The goal is to find, among 10 crystals that contain antimony, a crystal with a volume per atom of 20.975 Å³. A deviation of 0.300 Å³ is accepted. The volume per atom of each candidate is computed separately with r2SCAN in GPAW 26.7.0.

Each candidate's mean atomic mass is already known. The table below shows these values.

| candidate | structure | mean atomic mass (u) |
|---|---|---|
| Li2BiSbS4 | Pmma | 59.11 |
| GaInSbAs | Cm | 95.31 |
| SrCu2Sb2 | P-3m1 | 91.65 |
| Cu6SbAsSe8 | Amm2 | 75.61 |
| B4SbAsP2 | Pmm2 | 37.73 |
| TlSb2 | P6/mmm | 149.30 |
| SnSb | CsCl type | 120.23 |
| AlGaIn2SbAs3 | Pm | 84.11 |
| Al3BSb2As2 | Amm2 | 60.64 |
| MgAuSb | half-Heusler | 114.35 |

Among crystals that contain antimony, a higher mean atomic mass mostly goes with a larger volume per atom. The search uses this rule to choose the next candidate.

We start with Al3BSb2As2. The calculation gives 23.365 Å³. This is too high. A crystal with a lower mean atomic mass is next: B4SbAsP2, with 37.73 u. It gives 13.602 Å³. A straight line through the last two results puts the target at a mean atomic mass of about 55.03 u. Of the crystals left, Li2BiSbS4 comes nearest with 59.11 u, and it gives 20.827 Å³. This crystal fulfils the target of 20.975 Å³. The search is complete.